We want to find, among 12 crystals of space group Immm, one with a net spin moment per atom of 0.56 μB, give or take 0.04 μB. I calculate the net spin moment per atom with PBEsol in VASP for one candidate after the other.

From earlier calculations, the mean nearest-neighbour distance of each candidate is already known. Here they are:

| candidate | mean nearest-neighbour distance (Å) |
|---|---|
| Ti2NbVO8 | 1.958 |
| Cr2SnPbO8 | 1.942 |
| Fe2MoB4 | 1.931 |
| V3MoO8 | 1.921 |
| Mn3P4 | 2.362 |
| Sr3Ni2O5 | 2.085 |
| Fe4Ni3 | 2.471 |
| Ni2Pt | 2.537 |
| Al2InFe3Co6 | 2.420 |
| LiCo2CuO8 | 1.817 |
| BaGdSi4 | 2.645 |
| NbVSn2O8 | 1.991 |

What helps here is that, for crystals of space group Immm, earlier results show a larger mean nearest-neighbour distance mostly going with a larger net spin moment per atom. I picked candidates on that basis.

The first candidate was Cr2SnPbO8, with a net spin moment per atom of 0.33 μB. The value is too low, so the next choice was Sr3Ni2O5, whose mean nearest-neighbour distance is larger at 2.085 Å. It came out at 0.08 μB. With Sr3Ni2O5, the result went the wrong way, which shows that the mean nearest-neighbour distance doesn't decide everything. I continued the search. Since the result is below the target, I moved to a larger mean nearest-neighbour distance and took Mn3P4 (2.362 Å), which gave 0.56 μB. Since that is close enough to 0.56 μB, this crystal is the one the search was meant to find, and the search ends after three runs.